An effective hole mass of 1.083 mₑ, within 0.003 mₑ, is targeted for La4LuSc3O12 (P-1) by varying the shear strain between [010] and [100]. All runs were made in SIESTA 5.4.2 with PBE. Geometries were taken from a previous relaxation with r2SCAN. Apart from 0, +1.5, +3 and +4.5 %, no settings are accessible to the runs.

A first calculation was made at 0 %, giving 1.074 mₑ. The first run was made at an extreme of the available settings, and its result was too low. Only settings on one side therefore remain, so +3 % was tried next. This gave 1.112 mₑ.

The results at 0 % and +3 % bracket the target. A run at +1.5 %, between the two, yields 1.082 mₑ. The target of 1.083 mₑ is thus met within tolerance, and the search stops here.